### The biaxial strain in the (001) plane at which Hf2NiPtSi4 (Pm) reaches a chosen density

The density of Hf2NiPtSi4 (Pm) depends on the biaxial strain in the (001) plane, and the task is to find the setting at which it equals 10.242 g/cm³ within 0.010 g/cm³. All calculations use AM05 in VASP. The calculations are possible at the settings -1.5, -0.75, 0, +0.75 and +1.5 % and at no others.

The initial run is made at 0 % and gives 10.376 g/cm³.

So far the value is too high. Since stretching a crystal usually lowers its density, the next setting should lie on the side that corrects this, and +1.5 % was chosen. It gave 10.245 g/cm³.

With this result the target of 10.242 g/cm³ is met within the tolerance, and the search ends.